Among 8 point defects in crystals that contain germanium, we look for one with a substitution energy of 2.32 eV, to within 0.09 eV. Candidates are calculated one after another with PBEsol in VASP.

The table gives the change in volume per atom of the candidates, taken from earlier calculations.

| candidate | crystal structure | defect | change in volume (%) |
|---|---|---|---|
| YCo2Ge2 | I4/mmm | Ni-doped, cell of 25 atoms | 0.28 |
| Mg8SiGe3 | Pm-3m | Sb-doped, cell of 24 atoms | 2.17 |
| GeO2 | P4_2/mnm | Bi-doped, cell of 24 atoms | 7.84 |
| SiGeO4 | Cmmm | V-doped, cell of 24 atoms | 2.79 |
| Ti4AlGeC2 | P-6m2 | Sb-doped, cell of 32 atoms | 1.36 |
| Ga4GeO8 | C2/m | Sn-doped, cell of 26 atoms | 5.29 |
| MgTiAu2Ge2 | R3m | Sb-doped, cell of 24 atoms | 2.00 |
| Si9Ge | R3m | P-doped, cell of 30 atoms | −0.69 |

For point defects in crystals that contain germanium, earlier results indicate that the substitution energy is mostly higher where the change in volume per atom is larger. The choice of candidates follows this trend.

First candidate: Sb-doped Mg8SiGe3, with 0.08 eV. The last result is too low, so the next candidate has a larger change in volume per atom: Sn-doped Ga4GeO8, with 5.29 %. It gives 2.07 eV. The value is below the target. The next candidate, Bi-doped GeO2, has a larger change in volume per atom of 7.84 % and yields 4.20 eV. After three runs, the search stops here. The rule and the results so far place the change in volume per atom of the wanted crystal between 5.29 % and 7.84 %. No untried candidate has a change in volume per atom in that range. The closest value came from Sn-doped Ga4GeO8, with 2.07 eV.